The mean nearest-neighbour distance of TiCu (P4/nmm) is to be brought to 2.558 Å, within 0.001 Å, by a suitable choice of thickness of a film with (101) faces. The calculations use r2SCAN in the unnamed code. Runs are possible at 8.3, 11.1, 13.8 and 16.6 Å, and not at any setting in between.

The result of the first run, at 8.3 Å, is 2.546 Å.

The search began at the edge of the available settings, where the result came out too low. This leaves one direction open, and the run with 13.8 Å gives 2.558 Å. This meets the target of 2.558 Å within the tolerance, and no further runs are needed.